# Crystals that contain cobalt with a chosen density of states near the Fermi level

Question: which of 8 crystals that contain cobalt has a density of states near the Fermi level of 0.816 states/eV per atom, within 0.030 states/eV per atom? The density of states near the Fermi level is calculated with PBEsol in Quantum ESPRESSO, one candidate at a time.

The mean atomic mass is known for all of them. It is listed below.

<table>
<tr><th>candidate</th><th>structure</th><th>mean atomic mass (u)</th></tr>
<tr><td>CoAgSi2</td><td>Pmc2_1</td><td>55.7</td></tr>
<tr><td>CoCuPt2</td><td>I-4m2</td><td>128.2</td></tr>
<tr><td>CoIrSi4</td><td>P4/mmm</td><td>60.6</td></tr>
<tr><td>TiAl2Co2</td><td>I4mm</td><td>43.9</td></tr>
<tr><td>CoNiSi2Ge2</td><td>R-3m</td><td>53.2</td></tr>
<tr><td>MnAl2Co</td><td>P4/mmm</td><td>42.0</td></tr>
<tr><td>FeCoNi3Pt3</td><td>P-4m2</td><td>109.5</td></tr>
<tr><td>CdCo2Ge</td><td>Heusler</td><td>75.7</td></tr>
</table>

Earlier data on crystals that contain cobalt help here. Those with a higher mean atomic mass tend to have a higher density of states near the Fermi level. So the mean atomic mass points to the next candidate.

CoNiSi2Ge2 is calculated first. It gives 0.203 states/eV per atom. The value falls short. The choice moves to a higher mean atomic mass: FeCoNi3Pt3, at 109.5 u. It gives 1.208 states/eV per atom. The last result is too high. So a crystal with a lower mean atomic mass is next: CdCo2Ge, with 75.7 u. It gives 0.724 states/eV per atom. The search ends without a match. The results so far and the search rule place the wanted mean atomic mass between 75.7 u and 109.5 u. No untried candidate has a mean atomic mass in that range. The closest result was that of CdCo2Ge, at 0.724 states/eV per atom.